Calculations with PW91 in FLEUR are carried out at several settings of biaxial strain in the (0001) plane in order to determine where the minimum direct gap of Cd2TeSe (P3m1) reaches 0.280 eV, within 0.005 eV. The geometries were taken from an earlier relaxation carried out with PBEsol. The set of admissible settings is restricted to -1.5, 0, +1.5 and +3 %.

A first calculation is carried out at 0 %. It gives 0.250 eV. Being below the target, this result calls for a second run to show the direction of change. At +3 %, the value is 0.304 eV. On a linear estimate from the last two runs, the target lies near +1.7 %. The closest setting available is +1.5 %, and the result there is 0.280 eV. This is sufficiently close to 0.280 eV, and the search concludes at this point.